Using PET-OMat-S in UPET 0.3.1, we search for the biaxial strain in the (010) plane that gives MgZn2CdS4 (Amm2) a density of 3.57 g/cm³, within a tolerance of 0.01 g/cm³. In this set of calculations, runs are possible at 0, +1.2, +2.4 and +3.6 % and nowhere in between.

Starting at +3.6 %, we obtain 3.51 g/cm³.
The current value is too low. From physics, stretching a crystal usually lowers its density, so the search moves on to +1.2 %. The result is 3.62 g/cm³.
A straight line through the last two runs reaches the target at about +2.3 %. The nearest available setting is +2.4 %, and it gives 3.57 g/cm³.
That meets the target, so we stop after three runs.